Here we look for a crystal with a lattice parameter a of 6.05 Å, within 0.02 Å, among 11 crystals with the half-Heusler structure that contain antimony. One candidate at a time is calculated with PBE using GPAW 26.7.0.

We already know the mean atomic mass of all candidates. It is listed below.

| candidate | mean atomic mass (u) |
|---|---|
| TiFeSb | 75 |
| VNiSb | 77 |
| VRuSb | 91 |
| MnCoSb | 79 |
| LuNiSb | 118 |
| MnIrSb | 123 |
| NbFeSb | 90 |
| ScPdSb | 91 |
| MnAuSb | 125 |
| ScNiSb | 75 |
| LuPtSb | 164 |

For crystals with the half-Heusler structure that contain antimony, earlier results show a common pattern: when the mean atomic mass is higher, the lattice parameter a is mostly larger as well. Let's use that to pick candidates.

1. The first candidate is MnIrSb, and its lattice parameter a comes out as 6.11 Å.
2. The value lies above the target. A crystal with a lower mean atomic mass is therefore next: LuNiSb, whose mean atomic mass is 118 u. It gives 6.27 Å.
3. This time the rule of thumb did not hold: LuNiSb took us further from the target. Clearly the mean atomic mass is not the only factor, so we go on. Because the result is too high, we choose VRuSb, whose mean atomic mass of 91 u is lower. Its result is 6.04 Å.

This is the crystal we were looking for, so the search is finished.